Locating a target band gap among crystals of space group R32

Which of 8 crystals of space group R32 has a band gap of 3.132 eV, within 0.100 eV? The band gap is calculated with vdW-DF-cx in SIESTA for one candidate at a time. The crystal structures had been relaxed beforehand with PBE. The candidates and their known mean atomic masses are as follows.

| candidate | mean atomic mass (u) |
|---|---|
| CaSc2ZrO6 | 32 |
| ScInO3 | 42 |
| HfTi2PbO6 | 58 |
| SrHfTi2O6 | 46 |
| GaInO3 | 47 |
| CaSc2NbO6 | 32 |
| BaHfTi2O6 | 51 |
| CaSc2HfO6 | 40 |

Earlier results for crystals of space group R32 show that those with a higher mean atomic mass mostly have a smaller band gap. This relation guides the choice among the candidates.

The calculation for the first candidate, CaSc2HfO6, yields 2.944 eV.

To raise the value, a crystal with a lower mean atomic mass is needed. CaSc2ZrO6, with 32 u, gives 3.145 eV.

The value matches 3.132 eV within the tolerance, so this is the crystal sought.